The task is to find a crystal with a basal-plane lattice thermal conductivity at 300 K of 69.14 W/(m K), within 0.50 W/(m K), among 15 crystals that contain magnesium. The basal-plane lattice thermal conductivity at 300 K of each candidate is computed separately with PET-MAD-S 1.6+D3(BJ) in UPET 0.3.1.

For all candidates, the mean atomic mass is available beforehand:

| candidate | mean atomic mass (u) |
|---|---|
| MgTe (R3m) | 76.0 |
| Mg3Te2S (I-4m2) | 60.0 |
| MgTe (wurtzite) | 76.0 |
| MgCdS2 (P3m1) | 50.2 |
| MgTe (P4_2/mnm) | 76.0 |
| MgO (P4_2/mnm) | 20.2 |
| MgTe (NiAs type) | 76.0 |
| MgS (P4_2/mnm) | 28.2 |
| Mg3Te2Se (I-4m2) | 67.8 |
| MgZnSe2 (P3m1) | 61.9 |
| MgSe (P4_2/mnm) | 51.6 |
| MgCdSe2 (P3m1) | 73.7 |
| MgZnSeS (P3m1) | 50.2 |
| BaMg2Sb2 (P-3m1) | 85.9 |
| MgCdTe2 (P3m1) | 98.0 |

In earlier results for crystals that contain magnesium, crystals with a higher mean atomic mass mostly have a lower basal-plane lattice thermal conductivity at 300 K. This rule, which applies to crystals that contain magnesium, directs the search. For Mg3Te2S, the first candidate, the calculation gives 12.24 W/(m K). The result is below target, so a lower mean atomic mass is called for. MgO has 20.2 u and comes out at 68.88 W/(m K). The search therefore ends with this crystal.